Find which of 10 crystals of four elements has an effective electron mass within 0.02 mₑ of 0.69 mₑ. Each candidate is calculated in turn, using LAK in VASP. All structures were first relaxed using PBE.

We begin with the band gap of each candidate, known from earlier calculations.

<table>
<tr><th>candidate</th><th>band gap (eV)</th></tr>
<tr><td>Sr2ZrHfO6 (I4/m)</td><td>4.520</td></tr>
<tr><td>CsBaBr2Cl (P4/mmm)</td><td>4.513</td></tr>
<tr><td>YSc2Al3N6 (C2/m)</td><td>1.539</td></tr>
<tr><td>MgSi2SnO7 (C2)</td><td>4.137</td></tr>
<tr><td>TaPb2BiS6 (C2/m)</td><td>0.921</td></tr>
<tr><td>Mg2Zn5CdTe8 (R3m)</td><td>1.636</td></tr>
<tr><td>Mg2ZrGeO6 (R3)</td><td>4.656</td></tr>
<tr><td>MgZn2SeS2 (P3m1)</td><td>2.648</td></tr>
<tr><td>Ag6BiSbSe6 (R3)</td><td>1.190</td></tr>
<tr><td>LaAl2BiO6 (R32)</td><td>3.374</td></tr>
</table>

We are guided by earlier results for crystals of four elements: where the band gap is larger, the effective electron mass is mostly larger as well. The calculation for Ag6BiSbSe6, taken first, gives 0.44 mₑ. Too low, so LaAl2BiO6 is tried next, with its larger band gap of 3.374 eV. Result: 0.36 mₑ. Contrary to the rule of thumb, LaAl2BiO6 took the result further from the target. The band gap alone does not decide the matter, and we go on. Since the value falls short of the target, we choose a larger band gap: Sr2ZrHfO6 (4.520 eV), which gives 0.69 mₑ. That matches the target within the tolerance, and the search is complete after three runs.